# Ge3SnO8 (P2): adjusting share of Ge replaced by Hf to reach a chosen volume per atom

This search fixes the share of Ge replaced by Hf for which Ge3SnO8 (P2) reaches a volume per atom of 9.79 Å³, give or take 0.10 Å³. Calculations: r2SCAN, VASP. The setup allows runs at 0, 33.3, 66.7 and 100 % and at no other settings.

We start at 100 % and get 12.07 Å³. The first run sits at an end of the available settings and comes out too high. That leaves settings on one side only. Next is 33.3 %, which gives 10.59 Å³.

The value moves toward the target but does not reach it, so we go further to 0 %: 9.84 Å³. That is within the tolerance. The search takes three runs in total.

The following table collects the runs above in chronological order.

| share replaced (%) | volume per atom (Å³) |
|---|---|
| 100 | 12.07 |
| 33.3 | 10.59 |
| 0 | 9.84 |